The task is to find an ionisation energy of 7.235 eV, within 0.040 eV, among 10 films that contain zinc. Candidates are calculated one at a time using PBE0@PBE in GPAW. All crystals entered the calculations in structures previously relaxed with PBEsol. Earlier calculations give the band gap of each candidate:

```json
[
  {"candidate": "ZnCdSeS(11-20)", "crystal structure": "P3m1", "film": "4.0 Å", "band gap (eV)": 4.268},
  {"candidate": "Zn2Cd2TeSe3(010)", "crystal structure": "Cm", "film": "4.2 Å", "band gap (eV)": 3.967},
  {"candidate": "CaZnF4(010)", "crystal structure": "Cmmm", "film": "7.1 Å", "band gap (eV)": 8.104},
  {"candidate": "MgZn2CdTe4(010)", "crystal structure": "Cm", "film": "4.4 Å", "band gap (eV)": 3.836},
  {"candidate": "Zn4TeS3(11-20)", "crystal structure": "P3m1", "film": "9.8 Å", "band gap (eV)": 3.295},
  {"candidate": "Zn2TeS(11-20)", "crystal structure": "R3m", "film": "6.1 Å", "band gap (eV)": 3.307},
  {"candidate": "Zn2SeS(11-20)", "crystal structure": "R3m", "film": "7.8 Å", "band gap (eV)": 3.978},
  {"candidate": "ZnCd3HgTe5(010)", "crystal structure": "Cm", "film": "4.5 Å", "band gap (eV)": 3.279},
  {"candidate": "Zn3TeSeS(11-20)", "crystal structure": "P3m1", "film": "8.1 Å", "band gap (eV)": 3.517},
  {"candidate": "MgZnSeS(11-20)", "crystal structure": "P3m1", "film": "7.9 Å", "band gap (eV)": 4.416}
]
```

Earlier results for films that contain zinc show that those with a larger band gap mostly have a higher ionisation energy. This guides the choice of candidates.

The first result, for Zn4TeS3(11-20), is 6.161 eV.

The value is short of the target, so we pick MgZnSeS(11-20), whose band gap is larger at 4.416 eV. The calculation gives 7.253 eV.

The result is close enough to 7.235 eV, and this crystal completes the search.